Finding a target maximum zone-centre phonon frequency without LO shift among crystals of four elements

Among 9 crystals of four elements, we look for one whose maximum zone-centre phonon frequency without LO shift equals 411.61 cm⁻¹ within 8.00 cm⁻¹. LAMMPS calculates the maximum zone-centre phonon frequency without LO shift at the Stillinger-Weber level for one candidate at a time. Earlier calculations supply the volume per atom for every candidate. The table collects these values.

\begin{tabular}{lrr}
\hline
candidate & structure & volume per atom (Å³) \\
\hline
ZnCdHg4S6 & Cm & 24.14 \\
Zn3Cd3Se2S4 & P3m1 & 23.17 \\
Cd3HgTe2Se2 & Pmm2 & 30.76 \\
CdHg3TeS3 & P3m1 & 26.87 \\
Zn3CdSe2S2 & P3m1 & 22.49 \\
Cd6Te2SeS3 & P3m1 & 28.11 \\
Cd6TeSe3S2 & P2 & 26.62 \\
CdHg3SeS3 & Amm2 & 25.74 \\
Cd2Hg3Te3Se2 & Imm2 & 31.35 \\
\hline
\end{tabular}

Within crystals of four elements, a larger volume per atom mostly means a lower maximum zone-centre phonon frequency without LO shift, as earlier results show. This trend steers the selection.

The first candidate is Cd2Hg3Te3Se2, with a maximum zone-centre phonon frequency without LO shift of 229.63 cm⁻¹. Too low. The next choice is ZnCdHg4S6, with a smaller volume per atom of 24.14 Å³, and it returns 411.34 cm⁻¹. That value meets the target, which identifies this crystal and ends the search.